At which biaxial strain in the (001) plane does the minimum direct gap of Y2Zr2O7 (Fd-3m) reach 2.550 eV, within 0.010 eV? We answer this with PBEsol calculations in the unnamed plane-wave code. Runs are restricted to -2.4, -1.6, -0.8 and 0 %, and no other settings can be requested.

A first run at 0 % yields 2.769 eV.

-1.6 % is tried next and gives 2.623 eV. It was the only direction left, because the first run used an extreme setting and its value was too high.

A straight line through the last two runs reaches the target at about -2.40 %. The nearest available setting is -2.4 %, which gives 2.544 eV.

With this result inside the tolerance, the search is complete.